### Adjusting biaxial strain in the (001) plane to reach a set minimum direct gap for Ca2ZrSnS6 (P2_1/c)

Calculations with r2SCAN in VASP are used to find the biaxial strain in the (001) plane at which the minimum direct gap of Ca2ZrSnS6 (P2_1/c) equals 0.936 eV to within 0.010 eV. Runs can only be made at the following settings: -0.8, 0, +0.8 and +1.6 %.

The initial calculation is made at 0 % and returns 1.014 eV. This is too high, and the direction is not yet known. A second run at −0.8 % gives 1.100 eV. Fitting a straight line to the last two results puts the target near +0.73 %. A run at +0.8 %, the nearest available setting, yields 0.930 eV. That meets the target of 0.936 eV within the set tolerance, so no further runs are needed.